Finding a target elastic constant C13 within crystals of space group I4/mmm that contain nickel

Among 9 crystals of space group I4/mmm that contain nickel, we look for an elastic constant C13 of 161.8 GPa, allowing a tolerance of 3.0 GPa. The elastic constant C13 is computed with PET-OMAD-S in UPET, one candidate at a time.

The table below lists the volume per atom of the candidates, as obtained in earlier calculations.

| candidate | volume per atom (Å³) |
|---|---|
| TaNi2 | 12.769 |
| TaNi3 | 11.898 |
| LaNi2P2 | 14.923 |
| CaNi2Ge2 | 16.063 |
| ScNi2Si2 | 13.555 |
| YNi2B2C | 10.555 |
| HfNi2Si2 | 13.257 |
| CaNi2Si2 | 14.889 |
| CaNi2As2 | 16.073 |

Earlier results for crystals of space group I4/mmm that contain nickel show a tendency for the elastic constant C13 to be lower when the volume per atom is larger. This is used to guide the selection.

The search begins with ScNi2Si2. Its elastic constant C13 is 133.1 GPa.

The value falls short of the target, so we turn to a smaller volume per atom and calculate TaNi3 (11.898 Å³), which yields 162.8 GPa.

No further crystals need to be examined, since this one meets the target within the tolerance.